The task is to find the strain along [110] under uniaxial stress that gives LiLaZn4Ge4 (P4mm) a density of 6.17 g/cm³. The result may differ from the target by 0.01 g/cm³. Each run uses PBEsol in SIESTA 5.4.2. Calculations are available only at -3, -1.5, 0, +1.5 and +3 %.

At 0 %, the first run gives 6.11 g/cm³. The current value is too low. From physics, stretching a crystal usually lowers its density. The search therefore moves to −3 %. This run gives 6.17 g/cm³. That meets the target of 6.17 g/cm³. No further runs are needed.